The aim is to find, among 13 crystals that contain antimony, one with a mean nearest-neighbour distance of 2.6162 Å to within 0.0300 Å. I compute the mean nearest-neighbour distance for one candidate at a time using PBEsol in VASP. Below, the candidates are listed with their mean atomic mass, which is already known.

```
candidate	mean atomic mass (u)
Ga2SbAsP2 (Imm2)	66.35
VSbO4 (Cmmm)	39.45
In3SbTe5Se (Cm)	118.32
Al4SbP2N (Pmm2)	38.21
AgSn8Sb (C222)	117.93
SrPd2SbAs (I4mm)	99.43
Ni3Sn2Sb (P6/mmm)	89.21
ZrNi2Sb (P6_3/mmc)	82.59
Ga4BiSb3 (Pmm2)	106.64
AlGa3InSbAs4 (Cm)	77.24
AlGa8InSb10 (Pm)	95.86
Y4Sb2Se3 (P-43m)	92.90
In5Sb3As2 (Imm2)	108.92
```

In earlier results for crystals that contain antimony, candidates with a higher mean atomic mass mostly showed a larger mean nearest-neighbour distance. I choose the next candidate accordingly. VSbO4 is calculated first and gives 1.9882 Å. With the result below the target, I move to AlGa8InSb10, whose mean atomic mass of 95.86 u is higher. The calculation gives 2.6519 Å. Following a straight line through the last two results, the target should lie near a mean atomic mass of 92.83 u. The closest remaining candidate, Y4Sb2Se3 at 92.90 u, gives 2.8647 Å. Against expectation, Y4Sb2Se3 moves the result away from the target. The mean atomic mass clearly does not tell the whole story. With the result above the target, I move to Ga2SbAsP2, whose mean atomic mass of 66.35 u is lower. The calculation gives 2.4430 Å. From a linear estimate based on the last two results, I expect the target near a mean atomic mass of 77.25 u. The nearest remaining candidate is AlGa3InSbAs4, at 77.24 u, which yields 2.4878 Å. The value lies below the target, so I select Ni3Sn2Sb, with a higher mean atomic mass of 89.21 u. I find 2.6080 Å. This crystal matches the target of 2.6162 Å within the tolerance, so it is the one I was looking for. The search took six runs.